**Searching among crystals of space group Pmm2 for a crystal with a chosen Young's modulus**

This search looks among 11 crystals of space group Pmm2 for a Young's modulus of 282.1 GPa within 9.0 GPa. Each candidate is calculated in turn with MACE-MPA-0 in MACE 0.3.16. From earlier calculations, volume per atom is already known for each candidate:

| candidate | volume per atom (Å³) |
|---|---|
| SrCaNb2O6 | 13.47 |
| Al6Co2NiCuAg2 | 13.54 |
| AlGaSbP | 24.83 |
| ZrHfSiSnO8 | 12.45 |
| Ga3InSb4 | 31.30 |
| ZrHf2CrN4 | 11.15 |
| RbLiTa2O6 | 13.27 |
| Cu5AgSn2 | 15.30 |
| HfSi2Ge2Sn3O16 | 10.65 |
| LiNbSO | 15.98 |
| MnFe2CoPt8 | 14.72 |

For crystals of space group Pmm2, earlier results indicate that Young's modulus mostly falls where volume per atom is larger. The search uses this to pick candidates.

The first candidate is ZrHfSiSnO8, with a Young's modulus of 154.9 GPa.

Since the result is too low, HfSi2Ge2Sn3O16 is chosen next for its smaller volume per atom of 10.65 Å³, and it gives 287.7 GPa.

This crystal is the one that was looked for, and the search ends here.